Screening crystals of two elements by density of states at the Fermi level

Among 12 crystals of two elements, one with a density of states at the Fermi level of 0.83 states/eV per atom, within 0.04 states/eV per atom, is wanted. The calculations are done with LDA in the unnamed plane-wave code, candidate by candidate.

Earlier calculations give the mean nearest-neighbour distance for every candidate, as shown in the following table.

```
candidate    structure  mean nearest-neighbour distance (Å)
VC             WC type                                2.076
VC            P6_3/mmc                                1.963
TaGe       zinc blende                                2.481
Al7In             R-3m                                2.809
GeSn          wurtzite                                2.618
VO           rock salt                                2.042
VC           NiAs type                                2.078
Mn3Pt         P6_3/mmc                                2.380
GeSn       zinc blende                                2.623
Mg3Al4            C2/m                                2.904
Al7Pb             R-3m                                2.807
VSi          rock salt                                2.395
```

For crystals of two elements, a larger mean nearest-neighbour distance has mostly gone together with a lower density of states at the Fermi level in earlier results, and this helps us decide which candidate to try.

The search starts with Al7Pb, which gives 0.38 states/eV per atom.

Since the result is below the target, we look for a smaller mean nearest-neighbour distance. VSi, at 2.395 Å, gives 0.96 states/eV per atom.

Drawing a straight line through the previous two points, the target should be near a mean nearest-neighbour distance of 2.487 Å. The nearest remaining candidate is TaGe, at 2.481 Å, which gives 0.83 states/eV per atom.

Since this is close enough to 0.83 states/eV per atom, we have found the crystal and stop here after three runs.